Target: a minimum direct gap of 1.691 eV, within 0.100 eV. Candidates: 14 crystals of space group P3m1. Method: B3LYP in PySCF, one candidate per run. Structures come from a prior relaxation with PBEsol.

Known mean atomic masses of the candidates:

| candidate | mean atomic mass (u) |
|---|---|
| LaYO3 | 55.16 |
| SiGe3 | 61.49 |
| AlGa2As3 | 65.20 |
| SiSn | 73.40 |
| Ga3SbAsP | 72.80 |
| GaAlSb2 | 85.06 |
| LaAlO3 | 42.78 |
| AlGa2P3 | 43.23 |
| Ga2InP3 | 57.86 |
| BaAlGeH | 59.49 |
| B2PN | 16.65 |
| Cd2HgSe3 | 110.39 |
| AlGa2Sb3 | 88.62 |
| AlGa2N3 | 34.74 |

The choice draws on earlier results for crystals of space group P3m1: there, a higher mean atomic mass usually comes with a smaller minimum direct gap. The first candidate is AlGa2Sb3, with a minimum direct gap of 1.306 eV. A lower mean atomic mass should raise the result, so GaAlSb2 (85.06 u) follows and gives 1.221 eV. Against the rule of thumb, GaAlSb2 lands further from the target. The mean atomic mass alone does not decide the outcome, and the search continues. Since the result lies below the target, SiSn comes next, with a lower mean atomic mass of 73.40 u. Its value is 1.740 eV. With this result, the crystal sought is found after three runs.